We search 10 films that contain sulfur for one with an ionisation energy of 6.143 eV within 0.060 eV, calculating the ionisation energy with HSE06 in VASP 6.6.1 for one candidate at a time. A relaxation with PBE provides the crystal structures used here.

Earlier calculations report the band gap of all candidates, and the table below summarises these values.

```
candidate         crystal structure                   film  band gap (eV)
CrAuS2(11-20)                  R-3m                  7.1 Å          1.352
Zn2SeS(11-20)                  P3m1                  3.9 Å          3.967
Zr3Ti3S4O8(001)                   –  8 Å, S at the surface          2.497
Zr2Ti2SO7(100)                    –  8 Å, S at the surface          4.194
Cd3SeS2(11-20)                 P3m1                  8.5 Å          2.493
MnCdS2(11-20)                   R3m                  8.2 Å          2.223
ZnHg2SeS2(11-20)               P3m1                  6.2 Å          1.997
ScCuS2(11-20)                  P3m1                  3.8 Å          2.773
ScTlS2(11-20)              P6_3/mmc                  9.5 Å          2.251
Cd3TeSeS(11-20)                P3m1                  6.6 Å          2.319
```

Earlier results for films that contain sulfur show that those with a larger band gap mostly have a higher ionisation energy, and this trend guides the choice among the candidates.

For Cd3SeS2(11-20), the first candidate, we obtain an ionisation energy of 6.516 eV.

Being above the target, this points to a crystal with a smaller band gap, and MnCdS2(11-20), at 2.223 eV, yields 5.863 eV.

The last two results place the target at a band gap of about 2.339 eV on a straight line. Nearest among the remaining crystals is Cd3TeSeS(11-20) (2.319 eV), which gave 6.132 eV.

This crystal is the one sought, and the search ends.